# Pressure and the minimum direct gap of GaN (wurtzite)

The task is to find the pressure at which the minimum direct gap of GaN (wurtzite) reaches 2.368 eV, within 0.009 eV. SCAN calculations in VASP provide the answer. We can run calculations only at 0, 1.5, 3, 4.5 and 6 GPa.

The first run, at 6 GPa, gives 2.408 eV. The search opens at the extreme end of the range, and the result there is too high. That leaves settings on one side only. We run 3 GPa next and obtain 2.322 eV. The straight line through the two latest runs hits the target at about 4.6 GPa. We take 4.5 GPa, the nearest setting, and obtain 2.368 eV. That meets the target of 2.368 eV within the tolerance, and the search stops.